Target: a strain normal to the plane of -3.421 % (tolerance 0.400 %) for AlRu (CsCl type), adjusted through the biaxial strain in the (001) plane. Method: CHGNet 0.3.0, the chgnet package. Within this data set, the setting takes the values -3, -1.5, +1.5 and +3 % only.

The initial calculation at +1.5 % yields -1.788 %. Because a crystal that is stretched in a plane usually gets thinner across it and the present value is too high, setting +3 % was taken next. It gave -3.480 %. This value lies within the tolerance of the target, and the search stops here.